Which of the crystals that contain oxygen has the wanted Young's modulus

I searched 13 crystals that contain oxygen for a Young's modulus of 126.32 GPa, allowing 10.00 GPa either way, calculating one candidate at a time with r2SCAN in the unnamed plane-wave code. Earlier calculations give the formation energy for all candidates. I list them below.

```
candidate,structure,formation energy (eV/atom)
ZnGeO3,R-3,-1.76
TiGeO4,Pmmm,-2.55
ZnAl2O4,spinel,-2.90
ScAlIn2O6,P-6m2,-2.64
Rb2CuAuO2,C2/m,-0.98
InCu7O4,C2/m,-0.49
ScAlO3,R32,-3.49
YInO3,R32,-2.80
Fe3O4,Fd-3m,-1.54
ScGa11Ge6O30,P1,-2.03
CaLa2MnO6,R-3,-3.18
LaLuAl2O6,P-3m1,-3.39
Sr3Cu2PbO6,P-1,-1.97
```

In my earlier results for crystals that contain oxygen, those with a higher formation energy mostly have a lower Young's modulus. I used this to guide the choice, but only within crystals that contain oxygen.

I calculated ScAlIn2O6 first. The result was 200.32 GPa. That is too high, so I moved to a crystal with a higher formation energy: Sr3Cu2PbO6, at -1.97 eV/atom. It gave 132.43 GPa. With this result within the tolerance, the search is over after two runs, and this is the crystal I was after.